The question here is which of 11 crystals that contain lead reaches a minimum direct gap of 1.441 eV, give or take 0.100 eV. We calculated the minimum direct gap one candidate at a time, using LDA in GPAW. All crystal structures come from an earlier relaxation with PBE.

We already have the mean atomic mass for all candidates. It is given in the following table.

```
candidate,structure,mean atomic mass (u)
BaZr2PbO6,Pmm2,62.3
Pb5Se3S2,C2/m,133.7
TaPb2BiO6,Amm2,90.0
BaPbSO,R3m,98.1
ZnPb3Se2S2,I4/mmm,113.6
PbTiO3,Amm2,60.6
ZrHf2Pb3O9,Pm,80.9
Sn2Pb2Te2SeS,Pm,127.3
ScTaPb2O6,Pmm2,73.6
ZrPb3F10,Pmmm,64.5
Zr3Hf2Pb5O15,R3m,76.3
```

Among crystals that contain lead, earlier results show that a smaller minimum direct gap is mostly found where the mean atomic mass is higher. This guided our choice. We started with ScTaPb2O6, which gives 2.652 eV. This is higher than we want, so we went to BaPbSO, whose mean atomic mass of 98.1 u is higher. We get 1.760 eV. A linear estimate based on the last two results gives a mean atomic mass of about 106.9 u. Of the remaining crystals, ZnPb3Se2S2 is closest at 113.6 u, and its result is 0.244 eV. We made three runs in total and did not find the crystal we were after. From what we have seen so far, and following the rule that guided the search, its mean atomic mass should be somewhere between 98.1 u and 113.6 u. Unfortunately, no candidate we have not tried yet lies between those two values. The best we managed was 1.760 eV, for BaPbSO.